Screening of indium-doped crystals for a target change in volume per atom

It is to be found which of 9 indium-doped crystals reaches a change in volume per atom of 0.974 % to within 0.050 %. For this, PBEsol calculations in Quantum ESPRESSO are run on one candidate at a time. Values of distance to the site's neighbours from earlier calculations are given below for each candidate.

```
candidate  crystal structure                                                               defect  mean distance to neighbours (Å)
CdAs2                 I4_122                                           In-doped, cell of 24 atoms                            2.750
MnMoO4                  P2/c                                           In-doped, cell of 24 atoms                            2.147
AlGeP                   P3m1                                           In-doped, cell of 24 atoms                            2.571
WSi2                    Immm  In-doped, −0.5% biaxial strain in the (100) plane, cell of 27 atoms                            2.672
ScAl2GaO6                 R3                                           In-doped, cell of 40 atoms                            2.150
SnC                   P6_3mc                                           In-doped, cell of 32 atoms                            2.212
AlPtMo6                 Pm-3                                           In-doped, cell of 32 atoms                            2.808
NbCrMo2N4              P-6m2                                           In-doped, cell of 32 atoms                            2.218
MgGePb2N4                I-4                                           In-doped, cell of 32 atoms                            2.153
```

For indium-doped crystals, it is known from earlier results that a larger distance to the site's neighbours mostly goes with a smaller change in volume per atom. Candidates are chosen with this in mind.

A first calculation was made for In-doped CdAs2, giving 1.224 %. That is too high, so the next candidate should have a larger distance to the site's neighbours: In-doped AlPtMo6, with a distance to the site's neighbours of 2.808 Å. It gives 0.993 %. With this result, the crystal sought is identified, and the search is stopped.